At which biaxial strain in the (0001) plane does the in-plane stress of Hf2V (P-3m1) reach -2.15 GPa, within 0.40 GPa? PBE calculations in VASP 6.6.1 answer this. The set of possible settings consists of -2, -1, +1 and +2 % and nothing in between.

At -2 %, the first calculation yields -4.18 GPa. We know that more stretching needs more tensile stress. With the current value too low, this points to +1 %, which yields 1.86 GPa. The last two runs, joined by a straight line, reach the target near -1.0 %. The run at -1 %, the nearest setting, returns -2.00 GPa. This matches the target -2.15 GPa within the tolerance, so no further run is needed. The search uses three runs.